Which of 12 crystals of space group Fmmm that contain tungsten has a minimum optical phonon frequency of 23 cm⁻¹, within 1 cm⁻¹? Candidates are calculated one at a time with EAM in LAMMPS 22 Jul 2025. The table lists the bulk modulus for each candidate, taken from earlier calculations.

```
candidate  bulk modulus (GPa)
TiW4                    243.8
WMo6                    271.6
Ta6W                    206.0
W6Mo                    304.7
Ti3W4                   188.0
W4Mo3                   294.6
AgW2                    202.6
AlW6                    223.7
TiW6                    260.5
AgW4                    238.6
AgW6                    255.7
TaW6                    290.2
```

For crystals of space group Fmmm that contain tungsten, the minimum optical phonon frequency is mostly higher where the bulk modulus is higher, according to earlier results. The next candidate is chosen on this basis. Starting with AlW6, the result is 40 cm⁻¹. Since the value is too high, the next candidate is Ti3W4, whose bulk modulus is lower (188.0 GPa). Result: 23 cm⁻¹. This crystal is the match, found after two runs.